Choosing the strain along [110] under uniaxial stress for a target density in CdSe (zinc blende)

Our goal here: a density of 5.729 g/cm³ for CdSe (zinc blende), within 0.006 g/cm³, by choosing the right strain along [110] under uniaxial stress. All runs are done with bond-order in LAMMPS 22 Jul 2025. You can pick from -3, -1.5, 0, +1.5 and +3 %, and no other settings are possible for the runs.

Our starting point is 0 %, with a result of 5.758 g/cm³.

It helps to remember that stretching a crystal usually lowers its density. Our value is too high, so +3 % is the next setting on the right side, and it gives 5.703 g/cm³.

Fitting a straight line to the last two points gives about +1.6 %. The closest setting we can use is +1.5 %, with a result of 5.730 g/cm³.

This is within the tolerance of the target, so the search stops here.